Among 11 crystals of space group Cm, I searched for one whose band gap is 2.4 eV to within 0.1 eV. Each candidate was calculated separately with PBE0 in VASP 6.6.1. The crystal structures were relaxed beforehand with r2SCAN.

For every candidate, the mean atomic mass was known beforehand. It is listed below.

```
candidate       mean atomic mass (u)
Cd5Se2S3                          82
AlGa3InAs3P2                      64
AlGaIn4Sb6                       107
Mg5Se2S3                          38
YScC3N6                           23
ScAl3N4                           23
Cd5PbSe4S2                        96
MnCdSe2                           81
Cd3HgPb2Te4Se2                   135
AlIn4As3P2                        77
Al6Sb5As                          70
```

I guide the choice by a trend seen in earlier results for crystals of space group Cm: those with a higher mean atomic mass mostly have a smaller band gap.

Starting candidate: Mg5Se2S3, result 4.6 eV. To bring the value down, I picked Cd5Se2S3, with a higher mean atomic mass (82 u), and got 2.4 eV. With this result inside the tolerance, I have found the crystal, after two runs.